Which biaxial strain in the (0001) plane gives SiGe3 (P3m1) a volume per atom of 24.17 Å³, within 0.06 Å³? To find out, we calculate the volume per atom with PBE in CP2K 2026.2 at several settings. The choice is restricted to 0, +1, +2 and +3 %, since these are the only settings at which a run can be made.

The first run, at 0 %, gives 22.98 Å³.

So far the value is too low. Physics gives a clear hint here: stretching a crystal usually gives it more volume. Following that hint, we move to +2 % and obtain 23.78 Å³.

The last two points, joined by a straight line, reach the target at about +3.0 %. At +3 %, the nearest setting, the result is 24.20 Å³.

That is close enough to the target of 24.17 Å³, so we stop.

To keep track of the procedure, the table below shows every run in turn, from the first to the last.

| strain (%) | volume per atom (Å³) |
|---|---|
| 0 | 22.98 |
| 2 | 23.78 |
| 3 | 24.20 |